This part looks for the biaxial strain in the (001) plane that gives Cd3TeO6 (P2_1/c) a volume per atom of 12.750 Å³, within 0.010 Å³. All runs use PET-MAD-S 1.6 in UPET 0.3.1. The workflow supports runs at -1, 0, +1 and +2 % and at no other settings.

The starting point is 0 %, with a result of 12.547 Å³. So far the result is too low. We know that stretching a crystal usually gives it more volume, and that points the search toward +1 %. The run with +1 % gave 12.644 Å³. Drawing a straight line through the last two results puts the target at about +2.1 %. We run at +2 %, the closest setting available, and get 12.754 Å³. This meets the target of 12.750 Å³ within the tolerance, so no further runs are needed.